## WMoO6 (P4mm): biaxial strain in the (001) plane needed for a chosen mean nearest-neighbour distance

Target: a mean nearest-neighbour distance of 1.823 Å for WMoO6 (P4mm), within 0.002 Å, to be reached by adjusting the biaxial strain in the (001) plane. Runs use PBE in VASP. Possible settings: -2, -1, 0, +1 and +2 % only.

First run at +1 % gives 1.831 Å. Current result too high, and stretching a crystal usually moves its atoms apart, so the search moves to 0 %. Result: 1.822 Å. Target reached within the tolerance after two runs, so no further runs are needed.